# Search among crystals of space group P-6m2 that contain oxygen for a given density

Task: among 13 crystals of space group P-6m2 that contain oxygen, find one with a density of 7.41 g/cm³ ± 0.20 g/cm³. Candidates are calculated one by one with PBEsol in SIESTA 5.4.2.

The candidates are listed with their known mean atomic masses:

| candidate | mean atomic mass (u) |
|---|---|
| Ga2InCuO4 | 47.7 |
| Na6CO | 20.7 |
| ScTlCu2O4 | 55.1 |
| KSrCO3F | 29.4 |
| MgZnO2 | 30.4 |
| Y2AlGaO6 | 37.1 |
| Li2VAgO4 | 29.6 |
| HfSiO4 | 45.1 |
| Na6SiO | 22.8 |
| Mg2ZnO3 | 27.0 |
| Lu2ScGaO6 | 56.1 |
| ZnCdO2 | 52.4 |
| Al2CO | 20.5 |

Among crystals of space group P-6m2 that contain oxygen, earlier results indicate that a higher mean atomic mass mostly goes with a higher density. The choice of candidates was guided by this. MgZnO2 is calculated first: 4.49 g/cm³. Too low. Next is ZnCdO2, whose mean atomic mass is higher (52.4 u). Result: 6.53 g/cm³. Since the result is too low, Lu2ScGaO6 follows, its mean atomic mass being higher at 56.1 u. It gives 7.43 g/cm³. With this result the search ends, since this crystal is the one being looked for.